Among 11 films with (010) faces that contain silicon, one with a density of states near the Fermi level of 0.29 states/eV per atom is sought. The tolerance is 0.02 states/eV per atom. Candidates are calculated one after the other with PBEsol in GPAW. Earlier calculations supply the mean nearest-neighbour distance. The table gives it for every candidate.

| candidate | crystal structure | film | mean nearest-neighbour distance (Å) |
|---|---|---|---|
| Si6GeC(010) | Cm | 9.1 Å | 2.1195 |
| Si4GeC(010) | Imm2 | 3.7 Å | 2.2071 |
| Sc2Pt3Si2(010) | Pbam | 8.7 Å | 2.5287 |
| Mo2Si3Ge(010) | Amm2 | 4.6 Å | 2.5198 |
| Si2GeC(010) | Cm | 5.2 Å | 2.0112 |
| HfSi(010) | Pnma | 3.8 Å | 2.5676 |
| Pt2SiGe(010) | Pmc2_1 | 18.1 Å | 2.4216 |
| NiPdSiGe(010) | P2_1/m | 6.9 Å | 2.3015 |
| LuScPt3Si2(010) | – | 9 Å, Lu at the surface | 2.5311 |
| CoPtSi2(010) | Pmc2_1 | 17.7 Å | 2.2896 |
| TaWSi3Ge(010) | Amm2 | 6.9 Å | 2.5743 |

The candidates are films with (010) faces that contain silicon. For such films with (010) faces that contain silicon, earlier results link a larger mean nearest-neighbour distance with a higher density of states near the Fermi level in most cases. The choice relies on this link. Mo2Si3Ge(010) is calculated first. Its density of states near the Fermi level is 0.69 states/eV per atom. This lies above the target. The search moves to a smaller mean nearest-neighbour distance. The candidate is Si2GeC(010) (2.0112 Å), and it gives 0.21 states/eV per atom. Linear estimate: the target lies at a mean nearest-neighbour distance of about 2.0960 Å. Among those left, Si6GeC(010) is closest, with 2.1195 Å. It gives 0.28 states/eV per atom. The target is met by Si6GeC(010), with 0.28 states/eV per atom. In all, three runs were made.